Which of 12 crystals of space group C2/m has a transverse speed of sound of 2.79 km/s, within 0.09 km/s? We calculate the transverse speed of sound for one candidate at a time, with PET-OMat-S in UPET. We already have the volume per atom for all candidates from earlier calculations. They are listed below.

```
candidate    volume per atom (Å³)
V3Cr2N5                     8.763
Sc4In3N7                   12.178
Al5CoNi2Rh2                12.648
Ag3W5                      16.585
CrFeB8                      7.351
Cu2Pd5                     14.411
Ru3OsP8                    14.792
Cu3Ir                      12.666
PdIr4                      14.646
Hf2TiVO8                   11.630
Li2GaInO4                  10.346
KNa2N9                     16.966
```

Earlier results hold a useful hint for crystals of space group C2/m. Those with a larger volume per atom tend to have a lower transverse speed of sound. So the volume per atom guides the search.

1. First we calculate Hf2TiVO8. Its transverse speed of sound is 3.84 km/s.
2. This lies above the target. So we move to a larger volume per atom. Cu2Pd5 has 14.411 Å³ and gives 2.03 km/s.
3. Linear estimate puts the volume per atom at about 13.243 Å³, so Cu3Ir (12.666 Å³) is next. It gives 2.13 km/s.
4. The value is below the target. Next comes Sc4In3N7, whose volume per atom is smaller at 12.178 Å³. The result is 4.26 km/s.
5. The value is above the target. Next comes Al5CoNi2Rh2, whose volume per atom is larger at 12.648 Å³. The result is 2.81 km/s.

It is within the tolerance, so the search ends with this crystal.